Which of 10 crystals of three elements reaches a band gap of 4.66 eV, to within 0.20 eV? Candidates are calculated in turn with LAK in VASP 6.6.1. Geometries come from a separate, earlier relaxation with r2SCAN. The mean atomic mass of each candidate is already known and listed below.

```
candidate          mean atomic mass (u)
SnPb2Se3 (I4/mmm)                   128
Si4Ge5Sn (Cm)                        59
VMoAs2 (P3m1)                        74
TiInNi2 (Heusler)                    70
HfGeO4 (P312)                        53
Cd3Se2S (P3m1)                       88
PbSO3 (P2_1/m)                       57
Pd5Pt3W4 (C2)                       154
ZnCd7Se8 (P3m1)                      93
Mg3Zr2O7 (Cmc2_1)                    31
```

Earlier results for crystals of three elements show that those with a higher mean atomic mass mostly have a smaller band gap, and this guides the choice of candidates.

1. Calculation starts with Si4Ge5Sn, whose band gap comes out at 0.80 eV.
2. The value is too low, which points to a lower mean atomic mass. The next candidate, Mg3Zr2O7 at 31 u, gives 5.05 eV.
3. Since the result exceeds the target, the next choice is HfGeO4, whose mean atomic mass of 53 u is higher. It yields 4.76 eV.

This crystal is the one sought, which ends the search after three runs.